This search targets a mean nearest-neighbour distance of 2.346 Å, within 0.002 Å, for CdGeP2 (I-42d). The variable is the thickness of a film with (110) faces, and PBEsol calculations in GPAW supply each value. We restrict the runs to 4, 6.1, 8.1 and 10.1 Å, and no intermediate settings are computed.

At 4 Å, the first calculation yields 2.313 Å. Because the opening run already sits at the end of the range and falls short of the target, the search can only continue in one direction. The next run uses 6.1 Å and yields 2.346 Å. The value now falls within the tolerance, which ends the search after two runs.